Calculations with rev-vdW-DF2 in VASP are used to find the biaxial strain in the (0001) plane at which WMo3Te5Se3 (P3m1) attains an in-plane stress of 2.19 GPa, to within 0.50 GPa. Calculations are available only at the settings -3, -1.5, +1.5 and +3 %.

Starting at -3 %, the calculation returns -5.85 GPa. The value obtained so far is too low. Since more stretching needs more tensile stress, the next run uses -1.5 %, which gives -2.76 GPa. A linear estimate from the last two results places the target near +0.9 %. The closest setting available, +1.5 %, yields 2.41 GPa. The target of 2.19 GPa is thereby met within the tolerance, and the search ends after three runs.